### Screening crystals of space group P-3m1 for a given elastic constant C11

Which of the 8 crystals of space group P-3m1 has an elastic constant C11 within 9.00 GPa of 315.84 GPa? I calculated the candidates in turn with SevenNet-l3i5, using SevenNet.

Earlier calculations provide the volume per atom for every candidate, as shown in the following table.

```
candidate	volume per atom (Å³)
RbAgCl2	28.94
KTlI2	45.65
AlGaIn2O4	12.77
KTlBr2	38.73
Sr2CrGeO6	13.06
Hf2AlW2C3	13.53
Al2Ni9Ge	11.29
KTlCl2	34.03
```

The choice of the next candidate is guided by earlier results for crystals of space group P-3m1, in which a larger volume per atom mostly coincided with a lower elastic constant C11. The first candidate is RbAgCl2, with a calculated elastic constant C11 of 34.05 GPa. Since the result is below the target, I chose a crystal with a smaller volume per atom, namely Al2Ni9Ge (11.29 Å³), which gave 320.98 GPa. The result agrees with 315.84 GPa, which identifies this crystal as the one sought.